We are looking for a crystal among 17 crystals that contain potassium whose band gap is 1.23 eV, give or take 0.10 eV. Each candidate is calculated separately with LDA in GPAW. Structure relaxation was done beforehand, using PBEsol.

Before starting, here is the mean atomic mass of every candidate, taken as known.

| candidate | structure | mean atomic mass (u) |
|---|---|---|
| KLaTi2O6 | I-42m | 36.97 |
| KInS2 | I-42d | 54.51 |
| K2PtBr4 | P4/mmm | 84.70 |
| K2NaN9 | C2/m | 18.94 |
| KAgO2 | Cmcm | 44.74 |
| CsKPb2I6 | P4/mmm | 134.78 |
| K2PtI4 | P4/mmm | 111.55 |
| K2CdSe2O6 | R-3m | 40.41 |
| KLiCdTe2 | I-4m2 | 82.73 |
| KLaHf2O6 | Pmm2 | 63.10 |
| KLiO2 | P6_3/mmc | 19.51 |
| KNaTa2O6 | Amm2 | 52.00 |
| CsKInAgCl6 | F-43m | 60.74 |
| KBr | rock salt | 59.50 |
| K2TaNbO6 | Pmm2 | 44.80 |
| KTiPI | R3m | 61.21 |
| KLiS2 | P6_3/mmc | 27.54 |

Among crystals that contain potassium, a higher mean atomic mass mostly goes with a smaller band gap, according to earlier results. That helps us decide which candidate to try. The search begins with KLaHf2O6. Its band gap is 3.44 eV. To bring the result down, we choose K2PtI4, whose mean atomic mass of 111.55 u is higher. Its result is 1.04 eV. We are below the target. The next crystal, K2PtBr4, has a lower mean atomic mass (84.70 u) and gives 1.30 eV. We found it: K2PtBr4 comes out at 1.30 eV, within tolerance, after three runs.